This search looks for the pressure at which the lattice parameter b of Si3SnO8 (C2) comes to 6.7090 Å, within 0.0500 Å. Each run uses PBEsol in VASP 6.6.1. Only the values 0, 3, 6 and 9 GPa can be sampled in the calculations.

The starting point is 0 GPa. It gives 7.1792 Å. The last value was too high. It is known that pressure usually shortens the lattice parameters. This points to 3 GPa as the next setting. The run gave 6.7183 Å. This meets the target of 6.7090 Å within the tolerance. The search ends.